I tried to determine the pressure at which SnPBr (P3m1) reaches a volume per atom of 26.320 Å³, allowing a deviation of 0.080 Å³. All runs were done with r2SCAN+rVV10 in VASP 6.6.1. Runs were possible only at 0, 0.5, 1 and 2 GPa, so I had to choose from these values.

I began with a run at 2 GPa, which gave 25.255 Å³.
Because pressure lowers the volume per atom, and my value was too low, I tried 0.5 GPa next and obtained 26.373 Å³.
That is close enough to the target of 26.320 Å³, and the search ended after two runs.
If I interpolate between the runs, exactly 26.320 Å³ would be reached at about 0.571 GPa.